We determine the biaxial strain in the (001) plane at which the mean nearest-neighbour distance of C (diamond) reaches 1.5355 Å to within 0.0007 Å, using PET-MAD-S 1.6 calculations performed with UPET. Calculations could be carried out only at -0.5, 0, +0.5 and +1 %.

We begin at 0 %, which gives 1.5399 Å. The value obtained so far is too high. Since stretching a crystal usually moves its atoms apart, the next run used -0.5 %, which gave 1.5353 Å. The result agrees with the target of 1.5355 Å within the tolerance, which concludes the search.